## Biaxial strain in the (0001) plane needed for a chosen density in MgZn4S5 (R3m)

The aim here is to find the biaxial strain in the (0001) plane at which MgZn4S5 (R3m) has a density of 3.488 g/cm³, give or take 0.010 g/cm³. Each run uses PET-OMat-S in UPET. The available settings are limited to -3, -1.5, 0, +1.5 and +3 %.

Run one is at 0 % and comes out at 3.567 g/cm³. The current value is too high. It is known that stretching a crystal usually lowers its density, so +1.5 % is the sensible next setting. It gives 3.493 g/cm³. Close enough to 3.488 g/cm³, so no further runs are needed.